At which biaxial strain in the (0001) plane does the effective hole mass of AlGa3O6 (R3) reach 1.576 mₑ, within 0.005 mₑ? Calculations with PBEsol in GPAW 26.7.0 answer this. Before these calculations, each structure was relaxed with PBE. The available settings are limited to -1.5, 0, +1.5 and +3 %.

At 0 % the result is 1.474 mₑ. This is too low, and one run does not show which way to go. A second run at +1.5 % gives 1.579 mₑ. That is close enough to the target, so the search stops here.